Which of 12 crystals of space group R3m that contain selenium has a lattice parameter a of 4.011 Å, within 0.030 Å? The lattice parameter a is calculated with vdW-DF-C09 in SIESTA 5.4.2, one candidate at a time.

The mean atomic mass of each candidate is known beforehand. The values are:

```
candidate    mean atomic mass (u)
In2TeSe                     109.1
Mg4SnTeSe4                   65.9
MoSe2                        84.6
GeBi2Te2Se2                 129.1
InSbTeSe2                   104.4
AlInTeSe2                    85.5
GeSb2Se4                     90.3
Zn5SeS4                      53.4
ScSbTe2Se                   100.2
GaSbTe2Se                   105.1
SnSeS                        76.6
NbSeS                        68.0
```

Earlier results for crystals of space group R3m that contain selenium show that those with a higher mean atomic mass mostly have a larger lattice parameter a. This guides the choice of candidates. First, InSbTeSe2 is calculated, with a lattice parameter a of 4.148 Å. This is too high, so a crystal with a lower mean atomic mass is taken next: GeSb2Se4, with 90.3 u. It gives 4.027 Å. With a result this close to 4.011 Å, this crystal is the one looked for, and the search is complete.